A screen of crystals that contain zirconium for a chosen bulk modulus

We search 9 crystals that contain zirconium for one with a bulk modulus of 101 GPa, within 6 GPa, computing candidates one by one with PET-MAD-S 1.6 in UPET 0.3.1.

Below, each candidate is listed with its formation energy from earlier calculations.

| candidate | formation energy (eV/atom) |
|---|---|
| Zr3Hf3CN5 (Cm) | −1.7918 |
| Zr8SiCN6 (C2/m) | −1.5032 |
| ZrV2 (cubic Laves) | 0.0530 |
| ZrGa2Cu (P4/nmm) | −0.3779 |
| Sc2Zr2Al3 (P6/mmm) | −0.4337 |
| Zr2TiN (P6_3/mmc) | −0.9221 |
| Zr3Hf2TiN6 (Cm) | −1.9424 |
| Zr2Mo2C3N (R-3m) | −0.5608 |
| Zr2Nb2CN (P4mm) | −0.7323 |

Guiding the search is a trend seen earlier in crystals that contain zirconium, whose members with a higher formation energy mostly show a lower bulk modulus. First up is Zr3Hf2TiN6: 216 GPa. Above target, so we choose a higher formation energy. Zr2Nb2CN (−0.7323 eV/atom) gives 164 GPa. The value lies above the target. Next is ZrV2, whose formation energy of 0.0530 eV/atom is higher, and it gives 107 GPa. The search is therefore over: this crystal meets 101 GPa.